Target: band gap of PdSeS (P2_1/c) at 0.41 eV ± 0.05 eV. Variable: share of Pd replaced by Pt. Method PBEsol, program VASP 6.6.1. Runs are available only at 0, 50, 75 and 100 %.

At 75 %: 0.60 eV. Value too high. Probe at 0 % to find the direction: 0.00 eV.

From a linear fit to the last two runs, target near 51 %. Closest setting 50 % gives 0.39 eV. That meets the tolerance. No further runs needed.